Biaxial strain in the (0001) plane as a route to a target minimum direct gap in TiRuO3 (R3c)

Task: find the biaxial strain in the (0001) plane that gives TiRuO3 (R3c) a minimum direct gap of 0.193 eV, within 0.007 eV. The answer comes from PBEsol calculations done in Quantum ESPRESSO 7.5. A run can be set up at -3, -2, -1 and 0 %, but not at any other setting.

At 0 %, the first value is 0.336 eV.
The first run used a setting at one end of the range, and its result was too high. Only settings on one side of it remain. The next run uses -1 % and gives 0.264 eV.
A straight line through the last two runs reaches the target at about -2.0 %. The nearest available setting is -2 %, which gives 0.219 eV.
A straight line through the last two points crosses the target at about -2.6 %. Of the available settings, -3 % is nearest. It gives 0.196 eV.
The target is met at -3 %, where the value is 0.196 eV. The search needed four runs.